We search for the pressure that sets the lattice parameter a of CsNaS (P4/nmm) to 4.7128 Å within 0.0040 Å. Each run uses PET-MAD-S 1.6 in UPET 0.3.1. Calculations are available only at 0, 0.5, 1 and 1.5 GPa.

At 0 GPa, the first calculation yields 4.7725 Å.

The result to date is too high. The next step follows from the fact that pressure usually shortens the lattice parameters. Setting 1 GPa gives 4.7110 Å. It matches 4.7128 Å within the tolerance. The search ends after two runs.